Question: which of the 14 crystals that contain barium reaches a band gap of 3.38 eV, within 0.07 eV? It is answered by calculating one candidate at a time with HSEsol in VASP 6.6.1. The crystal structures were relaxed beforehand with another method, r2SCAN. Each candidate's mean atomic mass is listed here:

```
candidate,mean atomic mass (u)
Ba2TiSnO6 (P4/mmm),53.72
Ba4Sn3PbS8 (P1),85.57
BaTi2PbO6 (Amm2),53.63
Ba2VInO6 (Fm-3m),53.64
Ba2MnWO6 (Fm-3m),60.94
BaCaO2 (P-6m2),52.35
BaSrZrTiO6 (F-43m),46.00
Ba2NbFeO6 (Fm-3m),51.94
Ba2ScTaO6 (Fm-3m),59.66
BaSrZrTiO6 (P4_2/mmc),46.00
Ba2InSbO6 (Fm-3m),60.72
Ba2TiSnS6 (P4mm),63.36
BaTe (rock salt),132.47
Ba2ScBiO6 (Fm-3m),62.46
```

To choose the next candidate, use the trend seen earlier for crystals that contain barium: those with a higher mean atomic mass mostly have a smaller band gap.

The first candidate is BaCaO2, with a band gap of 4.01 eV. To bring the value down, Ba2TiSnS6 is taken next, since its mean atomic mass is higher (63.36 u). The result is 0.54 eV. By a linear estimate from the last two results, the target lies at a mean atomic mass near 54.35 u. Closest among the rest is Ba2TiSnO6, at 53.72 u, which gives 3.92 eV. That is too high, so a crystal with a higher mean atomic mass comes next: Ba2ScBiO6, with a mean atomic mass of 62.46 u. It gives 3.34 eV. The search therefore ends here, after four runs, with the crystal that reaches 3.38 eV.